Selecting a crystal from crystals of space group P4/mmm by its density

In this protocol the density of 11 crystals of space group P4/mmm is calculated one crystal after the other with PBE in VASP until one of them reaches 6.230 g/cm³ within 0.200 g/cm³.

The following table lists the mean atomic mass of each candidate, which is already known.

```
candidate,mean atomic mass (u)
TaCrC2,64.2
TiAl2Cu,41.3
Ba2MnCoO5,52.1
Zn4P2S,50.8
ZrHfS4,66.3
CrGa2Fe,61.8
MgAl2PbO6,38.1
LiAlAg2,62.4
MnFe2Ni9,57.9
BaGa3In4,100.7
Mn5Co3Pt2,84.2
```

The choice of candidate follows a trend seen in earlier results for crystals of space group P4/mmm: where the mean atomic mass is higher, the density is mostly higher as well. We begin with LiAlAg2, and the calculation gives 6.476 g/cm³. The result is above the target, so we continue with CrGa2Fe, a candidate with a lower mean atomic mass (61.8 u), and obtain 7.720 g/cm³. The calculation for CrGa2Fe does not follow the rule of thumb and leaves the value further from the target. The mean atomic mass is therefore not the sole factor, and the search continues. Since the result lies above the target, we turn to a crystal with a lower mean atomic mass, namely Zn4P2S at 50.8 u. It gives 4.667 g/cm³. From the last two results on a straight line, the target lies at about 56.4 u in mean atomic mass. The run on MnFe2Ni9 (57.9 u) gives 8.585 g/cm³. By a straight line through the last two results, the target lies near a mean atomic mass of 53.6 u. Ba2MnCoO5 comes closest among the rest (52.1 u) and gives 6.155 g/cm³. This crystal thus meets the target within the tolerance, which concludes the search after five runs.